Finding the strain along [010] under uniaxial stress at which TaCoRhRu (Pmmm) reaches a target transverse strain

At what strain along [010] under uniaxial stress does TaCoRhRu (Pmmm) reach a transverse strain of -0.563 %, within 0.100 %? Calculations with PBEsol in GPAW 26.7.0 can answer that, as follows. The set of settings is fixed at -3, -1.5, +1.5 and +3 %, and runs outside that set are not possible.

At -1.5 % the result is 0.528 %.

Here it helps to recall that a crystal that is stretched in one direction usually shrinks across it. The value is currently too high, so the next run uses +1.5 % and gives -0.501 %.

That is within tolerance of the target, so the search stops here.